Among 10 crystals of space group I4/mmm that contain oxygen, a crystal with a formation energy of -3.0621 eV/atom, within 0.0700 eV/atom, was sought. Candidates were calculated one after another using MACE-MPA-0+D3(BJ) in MACE. For each candidate, volume per atom was available from earlier calculations and is shown here.

| candidate | volume per atom (Å³) |
|---|---|
| Sr4Sb2O | 29.777 |
| K2HgO2 | 21.671 |
| Lu2MgO4 | 11.239 |
| GaO | 13.551 |
| La2Ag2Ge3O10 | 12.240 |
| Ba4ZrTiSn2O12 | 14.141 |
| Ba4Sb2O | 35.791 |
| Ba3Pb2O7 | 17.231 |
| SrLi2Ta2O7 | 12.025 |
| HfTi2O6 | 9.724 |

In earlier results for crystals of space group I4/mmm that contain oxygen, a higher formation energy was mostly found where the volume per atom was larger. This trend guided the search.

The search began with GaO, whose formation energy came out as -1.6954 eV/atom. The result was above the target, so the next candidate had a smaller volume per atom. This was HfTi2O6 (9.724 Å³), which gave -3.2300 eV/atom. The last two results, joined by a straight line, suggested a volume per atom of about 10.143 Å³. The next run was therefore for Lu2MgO4, at 11.239 Å³, and gave -3.3405 eV/atom. With Lu2MgO4, the value went the wrong way despite the rule of thumb, so volume per atom was not the only factor. The search was continued. Since the last result fell short of the target, La2Ag2Ge3O10 was tried next, as its volume per atom of 12.240 Å³ was larger. It gave -2.0982 eV/atom. Since the last result exceeded the target, SrLi2Ta2O7 was tried next, as its volume per atom of 12.025 Å³ was smaller. It gave -3.0150 eV/atom. This crystal was within the tolerance of the target, and the search ended after five runs.